Here the question is which of 12 crystals that contain vanadium reaches a formation energy of -0.477 eV/atom within 0.100 eV/atom, answered by calculating one candidate at a time with LDA in VASP 6.6.1.

Each candidate's mean nearest-neighbour distance has been obtained in earlier calculations. The values are summarised in the following table.

| candidate | structure | mean nearest-neighbour distance (Å) |
|---|---|---|
| NbVS4 | P-6m2 | 2.3910 |
| NbVC | P3m1 | 2.0648 |
| Na2TaVO6 | R3 | 1.9213 |
| Ti3V2C2N3 | R3m | 2.0619 |
| HfVO4 | Pmc2_1 | 1.8547 |
| TaVSe5 | Pm | 2.3828 |
| TiNbVN3 | Imm2 | 2.0639 |
| Ta2VN3 | P-6 | 2.0366 |
| VBC | P-6m2 | 1.8292 |
| Ta2Nb3VN6 | P3 | 2.0503 |
| Nb2VB3 | I4/mmm | 2.1806 |
| VAlRe2 | F-43m | 2.6163 |

Since, for crystals that contain vanadium, a larger mean nearest-neighbour distance has mostly been found together with a higher formation energy, this trend served as a guide for the choice.

Calculation starts with Ti3V2C2N3, which gives -1.470 eV/atom.

Since the value falls short, a candidate with a larger mean nearest-neighbour distance comes next. That is TaVSe5 (2.3828 Å), which gives -0.349 eV/atom.

The value lies above the target. The search therefore moves to NbVC, whose mean nearest-neighbour distance of 2.0648 Å is smaller, and obtains -0.463 eV/atom.

Because this result lies within the tolerance, this crystal is the one sought, identified after three runs.